To find out which biaxial strain in the (100) plane gives CdSiO3 (C2/m) an effective electron mass of 0.46 mₑ, within 0.01 mₑ, we carry out a series of PBE calculations in VASP 6.6.1. Calculations are available only at the following settings: -4.5, -3, -1.5 and 0 %.

We begin at 0 % and obtain 0.34 mₑ. The opening run was placed at the edge of the range of settings. Its result fell short of the target, which leaves only the settings on one side to explore. Moving to -3 % gives 0.39 mₑ. We are closer but not there yet, so the next run goes further, to -4.5 %. It yields 0.46 mₑ. The result lies within the tolerance of the target value, so no further runs are needed.